Crystals of space group I4_1/a that contain oxygen: selection by volume per atom

The aim is to find, among 13 crystals of space group I4_1/a that contain oxygen, one with a volume per atom of 10.69 Å³ to within 0.20 Å³. Candidates are calculated one after another using SevenNet-0 in SevenNet.

The mean atomic mass is already known for every candidate and is listed below.

```json
[
  {"candidate": "WPbO4", "mean atomic mass (u)": 75.84},
  {"candidate": "ZrSiO4", "mean atomic mass (u)": 30.55},
  {"candidate": "LaNbO4", "mean atomic mass (u)": 49.30},
  {"candidate": "TiNbO4", "mean atomic mass (u)": 34.13},
  {"candidate": "Mn2ZnO4", "mean atomic mass (u)": 34.18},
  {"candidate": "TiGeO4", "mean atomic mass (u)": 30.75},
  {"candidate": "TaBiO4", "mean atomic mass (u)": 75.65},
  {"candidate": "ZrSnO4", "mean atomic mass (u)": 45.66},
  {"candidate": "ZrGeO4", "mean atomic mass (u)": 37.98},
  {"candidate": "HfTiO4", "mean atomic mass (u)": 48.39},
  {"candidate": "BiAsO4", "mean atomic mass (u)": 57.98},
  {"candidate": "CeGeO4", "mean atomic mass (u)": 46.12},
  {"candidate": "RbReO4", "mean atomic mass (u)": 55.95}
]
```

Guided by earlier results for crystals of space group I4_1/a that contain oxygen, in which a higher mean atomic mass mostly came with a larger volume per atom, the search picks its candidates accordingly.

The search starts with WPbO4, whose volume per atom is found to be 15.76 Å³. Because the last result is too high, HfTiO4 is chosen next for its lower mean atomic mass, 48.39 u. It yields 10.74 Å³. The target is met by HfTiO4, which gives 10.74 Å³. In total, two runs were needed.